### Selecting from crystals that contain scandium by density

Among 13 crystals that contain scandium, which one has a density of 14.88 g/cm³ (within 0.10 g/cm³)? We compute candidates singly with SevenNet-l3i5 in SevenNet.

The candidates and their known mean atomic masses:

```
candidate,structure,mean atomic mass (u)
KScAg4O4,I-4m2,58.0
YSc2N3,P2/m,36.8
ScB3N4,Cm,16.7
ScZnAu6,P4/mmm,161.5
ScTaO4,I-4m2,48.3
ScAl2GaO6,R3,26.5
ScZr4AlN2,P-6m2,58.1
ScInBi2O6,R3,67.4
Sc3In2As3N8,Pm,43.8
Sc5InN6,C2/m,35.3
ScAl2InO6,P-3m1,31.0
Sc2Fe17C3,R-3m,48.9
KScPb2O6,Amm2,59.4
```

Earlier results for crystals that contain scandium show that those with a higher mean atomic mass mostly have a higher density. We use this to guide the choice.

We start with ScAl2GaO6, which gives 4.51 g/cm³.

Too low, so we turn to a higher mean atomic mass and pick ScZnAu6 (161.5 u). The result is 14.90 g/cm³.

With this the target 14.88 g/cm³ is reached, and this crystal is our answer. The search uses two runs.